I looked for a Fermi velocity of 3.68 ×10⁵ m/s, within 0.10 ×10⁵ m/s, among 11 crystals of space group P3m1. Each candidate was calculated in turn, using LDA in Quantum ESPRESSO 7.5. The structures were relaxed first, with PBE+D3(BJ). These calculations used them as they were. These are the known mean atomic masses of the candidates:

```
candidate  mean atomic mass (u)
NbSbCl                       83
HfTeSe                      128
HfTeS                       113
TaPF                         77
VTeSe                        86
ZrTiBr2                      75
TaSbCl                      113
VAsBr                        69
ZrTeSe                       99
TiSeS                        53
InAuO2                       86
```

Earlier results help here. For crystals of space group P3m1, those with a higher mean atomic mass mostly show a higher Fermi velocity. So the mean atomic mass guides the search.

NbSbCl came first, with a result of 4.16 ×10⁵ m/s. The result was above the target. So I went to a lower mean atomic mass and chose ZrTiBr2 (75 u). That gave 1.83 ×10⁵ m/s. The last two results, on a straight line, call for a mean atomic mass near 81 u. Among the remaining crystals, TaPF is closest with 77 u. Its result was 3.69 ×10⁵ m/s. This one fits, so I stopped here.